Which of 8 crystals that contain mercury reaches a band gap of 0.763 eV, within 0.040 eV? Candidates are calculated one after another with r2SCAN in the unnamed plane-wave code. For each candidate, the formation energy is available from earlier calculations. The values are as follows.

| candidate | formation energy (eV/atom) |
|---|---|
| MgCd3HgSe5 (Cm) | -0.7969 |
| GaHgSbTe (R3m) | -0.2072 |
| Zn3Hg2SeS4 (I-4m2) | -0.6648 |
| Mg2ZnCd2HgTe6 (C2) | -0.6611 |
| Y4CdAgHg2 (R-3m) | -0.4965 |
| Hg2SeS (Cm) | -0.2336 |
| ZnHgSe2 (P6_3mc) | -0.5174 |
| Ti2HgC2 (P4mm) | -0.0893 |

Among crystals that contain mercury, a higher formation energy has mostly gone with a smaller band gap in earlier results. The search uses this to choose candidates.

The search starts with GaHgSbTe: band gap is 0.000 eV.

MgCd3HgSe5 follows, chosen for its lower formation energy of -0.7969 eV/atom. Result: 0.948 eV.

From a straight line through the last two points, the target lies at a formation energy of roughly -0.6818 eV/atom. Zn3Hg2SeS4, with -0.6648 eV/atom, comes closest and gives 0.709 eV.

Search closed without a match after three runs. The results so far and the search rule indicate that the wanted crystal should have a formation energy between -0.7969 eV/atom and -0.6648 eV/atom. None of the untried candidates falls in that interval. Closest result: Zn3Hg2SeS4, at 0.709 eV.